## Tuning the density of SrTiZnNi2 (Amm2) through the biaxial strain in the (001) plane

To find the biaxial strain in the (001) plane for which the density of SrTiZnNi2 (Amm2) equals 5.814 g/cm³ within 0.010 g/cm³, we run a series of r2SCAN calculations in VASP. The calculations are limited to a fixed set of settings, namely -2, -1, 0, +1 and +2 %.

At 0 %, the starting point, the result is 5.753 g/cm³. It is well established that stretching a crystal usually lowers its density. With the current value too low, the sensible next choice is −1 %, and it yields 5.811 g/cm³. This meets the tolerance, and the search ends here, having taken two runs in total.